Question: at what share of In replaced by Ga is the density of AlInP2 (P3m1) equal to 3.32 g/cm³, within 0.02 g/cm³? Method: PBE calculations with VASP. Only the settings 0, 33.3, 66.7 and 100 % are available for runs.

At 0 %, the first result is 3.60 g/cm³.

The first result, taken at an end of the range, was too high. That leaves settings on one side only, so we go on with 33.3 %, which yields 3.47 g/cm³.

From the last two runs, a linear estimate puts the target at about 72 %. At 66.7 %, the nearest available setting, the result is 3.33 g/cm³.

That is close enough to 3.32 g/cm³, so we stop.